**Finding the biaxial strain in the (0001) plane that gives Al3InO6 (R3) the wanted mean nearest-neighbour distance**

At which biaxial strain in the (0001) plane does the mean nearest-neighbour distance of Al3InO6 (R3) reach 1.9179 Å, within 0.0020 Å? We answer this with PBEsol+D3(BJ) calculations in SIESTA. The workflow accepts only -2, -1, 0, +1 and +2 % as settings, so the answer has to come from this list.

The first run, at 0 %, gives 1.8945 Å. The current value is too low. Physics tells us that stretching a crystal usually moves its atoms apart. On that basis we pick +1 % next and get 1.9054 Å. A straight line through the last two points meets the target at roughly +2.1 %. At +2 %, the nearest setting, we get 1.9166 Å. This lies within the tolerance, so the search stops here after three runs.